The goal is the biaxial strain in the (10-10) plane that brings the band gap of K2CaC2O6 (R-3m) to 5.120 eV, with a tolerance of 0.004 eV. The runs use r2SCAN+rVV10 in VASP 6.6.1. Before these calculations, we relax all crystal structures with PBEsol. The search is limited to the settings -3, -2, -1 and 0 %.

We start at -1 % and obtain 5.095 eV. Too low, and with only one run the right direction is unclear, so we probe -3 %, which returns 5.135 eV. From a linear estimate on the last two points, the target lies at about -2.3 %. The run at the nearest setting, -2 %, gives 5.123 eV. This value falls within the tolerance, and the search concludes.

For reference, the following table lists the runs described above in chronological order.

| strain (%) | band gap (eV) |
|---|---|
| -1 | 5.095 |
| -3 | 5.135 |
| -2 | 5.123 |